## Finding the biaxial strain in its plane that gives MoTe2 (single layer) a chosen minimum direct gap

For MoTe2 (single layer) I look for the biaxial strain in its plane at which the minimum direct gap comes to 1.00 eV, within 0.01 eV, using PBEsol calculations in VASP. I can only run the calculation at 0, +1.2, +2.4 and +3.6 %, so I will restrict the search to these settings.

The first run, at +1.2 %, gives 1.10 eV. So far the result is too high, but one point alone does not show the direction. At +3.6 % I obtain 0.92 eV. Drawing a straight line through the last two results, I expect the target near +2.5 %. I take the closest available setting, +2.4 %, and get 1.00 eV. This is close enough. The answer is +2.4 %, where the value is 1.00 eV.